To find which of 10 crystals of space group P-3m1 that contain bismuth reaches a maximum zone-centre phonon frequency without LO shift of 185.0 cm⁻¹ within 20.0 cm⁻¹, the maximum zone-centre phonon frequency without LO shift is calculated for one candidate after another with PBEsol in VASP 6.6.1.

The table below lists the mean atomic mass already known for each candidate.

| candidate | mean atomic mass (u) |
|---|---|
| Ga2InBiO6 | 55.9 |
| SrMg2Bi2 | 110.8 |
| GaAg2BiO4 | 69.8 |
| CaMg2Bi2 | 101.3 |
| SrCd2Bi2 | 146.1 |
| NiPdBi2 | 145.8 |
| Ca3Bi2 | 107.6 |
| YIn2BiO6 | 62.4 |
| CaPb2Bi2 | 174.5 |
| CsMo2BiO8 | 55.1 |

For crystals of space group P-3m1 that contain bismuth, previous results link a higher mean atomic mass to a lower maximum zone-centre phonon frequency without LO shift in most cases, which informs the next choice.

1. First calculated: Ga2InBiO6, at 650.6 cm⁻¹.
2. This is too high, so the next candidate has a higher mean atomic mass: SrMg2Bi2, with 110.8 u. It gives 226.3 cm⁻¹.
3. The result exceeds the target. Next is a crystal with a higher mean atomic mass, NiPdBi2 (145.8 u), which gives 204.2 cm⁻¹.

The target value 185.0 cm⁻¹ is met by this crystal, and the search stops.